# Matching a target change in volume per atom among lanthanum-doped crystals

Which of 14 lanthanum-doped crystals has a change in volume per atom of 3.4 %, within 0.2 %? The change in volume per atom is calculated with PBE in Quantum ESPRESSO, one candidate at a time.

The table below collects the distance to the site's neighbours for every candidate, as found in earlier calculations.

| candidate | crystal structure | defect | mean distance to neighbours (Å) |
|---|---|---|---|
| Y2O3 | Ia-3 | La-doped, cell of 40 atoms | 2.41 |
| YCrO4 | I4_1/a | La-doped, cell of 24 atoms | 2.49 |
| Ba2SrZr3O9 | P-3m1 | La-doped, cell of 30 atoms | 2.95 |
| Sr3Ti2NbO9 | P4/mmm | La-doped, cell of 30 atoms | 2.78 |
| BaSnS2 | P2_1/c | La-doped, cell of 32 atoms | 2.98 |
| SrTiO3 | P4/mmm | La-doped, +1% biaxial strain in the (001) plane, cell of 30 atoms | 2.76 |
| ZnCdO2 | P3m1 | La-doped, cell of 36 atoms | 2.28 |
| ZrO2 | P4_2/nmc | La-doped, cell of 24 atoms | 2.41 |
| Y2TaNbO8 | C2 | La-doped, cell of 24 atoms | 2.48 |
| SrClF | P4/nmm | La-doped, cell of 24 atoms | 2.54 |
| CaIn2 | P6_3/mmc | La-doped, cell of 36 atoms | 3.56 |
| Y3ScO6 | R3 | La-doped, cell of 30 atoms | 2.44 |
| SrPt2 | cubic Laves | La-doped, cell of 24 atoms | 3.29 |
| BaLiF3 | cubic perovskite | La-doped, cell of 40 atoms | 2.75 |

Earlier results for lanthanum-doped crystals show that those with a larger distance to the site's neighbours mostly have a smaller change in volume per atom. This guides the choice of the next candidate.

We start with La-doped ZrO2. Its change in volume per atom comes out as 4.9 %. The result is too high. We move to a crystal with a larger distance to the site's neighbours, La-doped BaLiF3 (2.75 Å), which gives −1.3 %. A linear estimate through the last two points gives a distance to the site's neighbours of about 2.49 Å. The remaining crystal closest to that is La-doped YCrO4, at 2.49 Å. It comes out at 3.4 %. So this crystal meets the target 3.4 %, and no further candidates need to be checked.